Candidates among films that contain vanadium for a specified ionisation energy

I search 11 films that contain vanadium for an ionisation energy of 5.56 eV ± 0.08 eV, calculating one candidate after another with PBEsol in Quantum ESPRESSO 7.5.

Earlier calculations supply the following mean nearest-neighbour distances for the candidates.

```
candidate        crystal structure                    film  mean nearest-neighbour distance (Å)
Na3VO4(100)                  I-42m                   7.5 Å                               1.8925
VCrO4(110)                    Cmcm                   4.6 Å                               1.8063
TaVO5(010)                  P2_1/m                   7.4 Å                               1.7728
VSnO4(100)                    Cmmm                  13.0 Å                               1.9000
VGe2Sb(11-20)                  R3m                   3.6 Å                               2.4093
NbVO4(110)                  I4_1md                   4.7 Å                               1.8518
YVO4(100)                 I4_1/amd                   3.6 Å                               1.7996
VGaS4(110)                    Cmcm                  11.3 Å                               2.1480
V2SiS2N2(11-20)              P-6m2                   6.0 Å                               1.9478
V2SO4(010)                       –  12 Å, S at the surface                               1.7420
YVPb2O6(010)                  Amm2                   6.2 Å                               1.9446
```

Guide for the choice: in earlier results for films that contain vanadium, crystals with a larger mean nearest-neighbour distance have mostly had a lower ionisation energy.

My first run is for V2SO4(010). The ionisation energy is 6.68 eV. Too high. I pick V2SiS2N2(11-20), with a larger mean nearest-neighbour distance of 1.9478 Å, and get 5.53 eV. The result is close enough to 5.56 eV. I take this crystal as the answer.